I searched for the biaxial strain in the (0001) plane that gave AlGa2N3 (R3) a band gap of 3.76 eV within 0.02 eV, calculating each setting with HSE06@PBE in GPAW 26.7.0. All structures had been relaxed with PBE first, and the calculations here were done on those. I was limited to runs at -1.2, 0, +1.2 and +2.4 %, so no intermediate settings were tried.

My first run was at 0 %. It gave 3.68 eV. The result fell short of the target, and I did not yet know which way to go, so I ran −1.2 % next to find out. It gave 3.77 eV. With that run inside the tolerance, the search was complete after two runs. For exactly 3.76 eV, interpolating between the runs gave a setting of about −1.07 %.